Setting the ionisation energy of MoS2 (single layer) through the choice of biaxial strain in its plane

At which biaxial strain in its plane does the ionisation energy of MoS2 (single layer) reach 5.767 eV, within 0.010 eV? LDA calculations in CP2K answer this. The available settings are 0, +1.2, +2.4 and +3.6 %, and no others.

The run at +1.2 % comes first and returns 5.939 eV.

The value exceeds the target. To find the direction, a second run is made at 0 %. It gives 6.036 eV.

The linear estimate from the last two runs is about +3.3 %, so the next run is at +3.6 %, the closest available setting: 5.771 eV.

That meets the target 5.767 eV within the tolerance. Search complete after three runs.